Finding the right electron affinity among films with (11-20) faces that contain carbon

Which of 12 films with (11-20) faces that contain carbon has an electron affinity of 4.142 eV, within 0.060 eV? We calculate the electron affinity for one candidate at a time with PBE in GPAW. The geometries were taken from an earlier relaxation carried out with PBEsol. The table below summarizes what earlier calculations give for the band gap of each candidate.

| candidate | crystal structure | film | band gap (eV) |
|---|---|---|---|
| Ge2Sn3C(11-20) | P3m1 | 4.1 Å | 0.44 |
| Zn5Si5Se2C5S3(11-20) | – | 8 Å, Se at the surface | 0.82 |
| ZrSiC2(11-20) | P6_3mc | 8.2 Å | 0.92 |
| In2TeC(11-20) | R3m | 3.9 Å | 1.14 |
| TiSiGeC(11-20) | P3m1 | 5.4 Å | 0.51 |
| Zn5Si5Te2C5S3(11-20) | – | 8 Å, Te at the surface | 0.65 |
| HfSiC2(11-20) | R3m | 11.5 Å | 0.48 |
| Si2GeSnC2(11-20) | P3m1 | 7.0 Å | 0.15 |
| In2CS(11-20) | R3m | 3.8 Å | 1.05 |
| Zn5Si5C5S3O2(11-20) | – | 8 Å, O at the surface | 0.54 |
| Cs2PtC2(11-20) | P-3m1 | 11.2 Å | 0.82 |
| Si3SnC4(11-20) | P3m1 | 8.0 Å | 0.48 |

For films with (11-20) faces that contain carbon, a larger band gap has mostly gone along with a smaller electron affinity in earlier results. That trend guides which candidate to try.

Our first calculation, for Zn5Si5Se2C5S3(11-20), yields 3.885 eV.

The last result is too low, which points to a crystal with a smaller band gap. For Zn5Si5Te2C5S3(11-20), with 0.65 eV, we get 3.833 eV.

The outcome for Zn5Si5Te2C5S3(11-20) runs against the rule of thumb, so the band gap cannot be all that matters. We proceed with the remaining candidates. With the result below the target, we try TiSiGeC(11-20), whose band gap of 0.51 eV is smaller. Its result is 4.118 eV.

That makes it the crystal the search was after, and it ends after three runs.